Which of 9 crystals that contain niobium gives a mean nearest-neighbour distance of 2.624 Å? We accept results within 0.030 Å. Calculations use vdW-DF3-opt2 in Quantum ESPRESSO 7.5, one candidate at a time. The table below gives the known mean atomic mass of each candidate.

| candidate | structure | mean atomic mass (u) |
|---|---|---|
| NbN | WC type | 53 |
| NbO2 | C2/m | 42 |
| NbO2 | I4_1/a | 42 |
| TiNb2WC4 | P3m1 | 58 |
| Nb2S5 | C2/m | 49 |
| TiNb2SiC4 | P3m1 | 39 |
| KNbS3 | cubic perovskite | 46 |
| NbMo | Cmmm | 94 |
| Ti3NbGe2 | I4mm | 64 |

In earlier results for crystals that contain niobium, candidates whose mean atomic mass is higher mostly have a mean nearest-neighbour distance that is larger. We rely on this when choosing.

For TiNb2SiC4, the first candidate, we get 2.000 Å. The result is below the target. The next candidate should have a higher mean atomic mass. We take Ti3NbGe2, whose mean atomic mass is 64 u, and get 2.627 Å. The result is close enough to the target. So this crystal is the one we wanted.